### Selecting among crystals that contain scandium by maximum zone-centre phonon frequency without LO shift

Among 13 crystals that contain scandium, we want the one whose maximum zone-centre phonon frequency without LO shift lies within 20.00 cm⁻¹ of 257.58 cm⁻¹. We calculate the maximum zone-centre phonon frequency without LO shift for one candidate at a time with PET-OMat-S, using UPET 0.3.1.

Previous calculations provide the bulk modulus for every candidate:

```
candidate                  bulk modulus (GPa)
ScAlSb2O6 (C2/m)                       116.95
Sc2FeSe4 (spinel)                       60.87
ScCuTeS (Pmm2)                          35.01
YSc2AlN4 (Pmmm)                        190.36
ScTaPd2Ge2 (R3m)                       130.40
YSc6N7 (R-3m)                          186.98
Sc2AlIn2N5 (R3m)                       186.98
Sc3GaN4 (P4/mmm)                       190.17
ScTiO3 (cubic perovskite)              192.03
Sc3InC (Pm-3m)                          95.09
YScInN3 (P3m1)                         162.16
ScTiSi (P4/nmm)                         96.98
YSc4N5 (I4/m)                          183.37
```

We rely on a trend seen earlier for crystals that contain scandium: where the bulk modulus is higher, the maximum zone-centre phonon frequency without LO shift is mostly higher as well. This helps decide which candidate comes next. The calculation for Sc3GaN4, our first candidate, returns 658.77 cm⁻¹. Since the value is too high, the next choice is Sc2FeSe4, whose bulk modulus of 60.87 GPa is lower. It yields 253.39 cm⁻¹. That result is within the tolerance, so this crystal is the one sought.